The task is to find, among 16 crystals that contain antimony, a crystal with a shear modulus of 50 GPa give or take 1 GPa. We work through the candidates one by one, using MACE-MPA-0 in MACE.

Earlier calculations provide the formation energy of every candidate, as listed here.

```
candidate	formation energy (eV/atom)
InB6Sb5P2 (R3m)	0.25
Ga3InSb4 (Pmm2)	-0.15
Al8In2Sb4AsP5 (Cm)	-0.33
GaIn2Sb3 (I-4m2)	-0.13
Mg6Sb3As (R-3m)	-0.32
Al3GaSbAs3 (Pmm2)	-0.35
Al2Ga2SbAs2P (Cm)	-0.35
Al2GaIn3Sb3As3 (Pm)	-0.21
Al2GaIn3Sb6 (P-4m2)	-0.14
Sc5HfFeSb2 (Amm2)	-0.53
InNi2AgSb (P3m1)	-0.11
Al2Ga2Sb3P (P-4m2)	-0.20
Al5SbAs4 (I-4m2)	-0.41
Al2Ga3InSb6 (P31m)	-0.16
GaBSbN (P3m1)	0.06
TlSn2SbO6 (Amm2)	-1.45
```

We can use what earlier results tell us about crystals that contain antimony. In these, the ones with a higher formation energy mostly have a lower shear modulus, and this steers the search.

First up is InNi2AgSb. Its shear modulus is 40 GPa. That is too low, so next we take a crystal with a lower formation energy: Sc5HfFeSb2, whose formation energy is -0.53 eV/atom. It gives 41 GPa. We are too low, which points to a crystal with a lower formation energy. With -1.45 eV/atom, TlSn2SbO6 fits, and it gives 50 GPa. So this crystal is the one we were searching for, and we can stop here.